This entry tracks the search for the strain along [001] under uniaxial stress that brings the transverse strain of NiGe (Pnma) to 0.68 %, within 0.07 %, using PBEsol calculations in the unnamed code. Keep in mind that results exist only at -2, -1, +1 and +2 %.

Starting at +2 %, we get -0.65 %. So far the result is too low. We know that a crystal that is stretched in one direction usually shrinks across it, so the search moves to -1 %. That run gives 0.33 %.

Going by a straight line through the last two runs, the target should be at about -2.1 %. Running at the nearest setting, -2 %, gives 0.65 %. That counts as a match for the target, and the search ends here after three runs.

To keep track, the runs above are listed again in the table, in the same order in which they were made.

```
strain (%)  transverse strain (%)
2                           -0.65
-1                           0.33
-2                           0.65
```